The aim was to find the pressure at which the lattice parameter a of Hf2WSiC4 (P3m1) reached 3.367 Å, within 0.001 Å. Each run was a PET-OMAD-S calculation in UPET. The settings open to the runs were limited to 0, 2, 4 and 6 GPa.

At 0 GPa, the first result was 3.377 Å. The last value was too high. The next setting, 2 GPa, was taken from the side indicated by the fact that pressure usually shortens the lattice parameters, and the run gave 3.366 Å. The result matched the target of 3.367 Å within the tolerance, and no further runs were made.